## AlCu (WC type) and strain along [1-100] under uniaxial stress: a step-by-step search for a wanted volume per atom

This search asks which strain along [1-100] under uniaxial stress gives AlCu (WC type) a volume per atom of 13.316 Å³, with a tolerance of 0.009 Å³. The answer comes from a series of calculations with PET-MAD-S 1.6 in UPET. Only -1, 0, +1 and +2 % are available as settings for the runs, and any answer must be chosen from among them.

At +2 %, the starting point of the search, the result is 13.440 Å³. Since the result so far is too high and since stretching a crystal usually gives it more volume, the sensible next step is +1 %. Running it gives 13.376 Å³.

A straight line through the last two runs reaches the target at about +0.1 %. The nearest setting available is 0 %, and it gives 13.316 Å³. That result is close enough to the target, 13.316 Å³, and the search ends after three runs.